## Selecting from crystals that contain niobium by density of states near the Fermi level

To find a density of states near the Fermi level of 0.288 states/eV per atom, within 0.020 states/eV per atom, among 14 crystals that contain niobium, we calculate the density of states near the Fermi level of single candidates in turn, with r2SCAN in the unnamed code. For each candidate, the table lists the volume per atom from earlier calculations.

| candidate | structure | volume per atom (Å³) |
|---|---|---|
| NbRe | Cmme | 16.242 |
| TiNbSi4 | Amm2 | 14.517 |
| Sc2Nb2AgAu | Cm | 19.037 |
| NbNi2Rh | P4/mmm | 12.907 |
| Ti2NbRu4W | Pmmm | 14.786 |
| TiNbCo6 | P-6m2 | 11.431 |
| Nb2CN | P-6m2 | 10.928 |
| Nb2Si2C3 | I4/mmm | 11.357 |
| NbCoRu | Imma | 13.923 |
| NbAl2Pt | I-4m2 | 15.637 |
| SrTaNb2O6 | Amm2 | 12.742 |
| HfNbSnO6 | Imm2 | 10.702 |
| NbMo3C2N2 | P3m1 | 10.431 |
| Ta3NbC4 | P4/mmm | 11.140 |

We let earlier results for crystals that contain niobium guide the choice. In those, a larger volume per atom mostly came with a higher density of states near the Fermi level.

Starting with Nb2Si2C3, we obtain 0.471 states/eV per atom. Too high, then, and so the next candidate should have a smaller volume per atom. We take NbMo3C2N2 (10.431 Å³) and find 0.272 states/eV per atom. This crystal meets the requirement, which completes the search.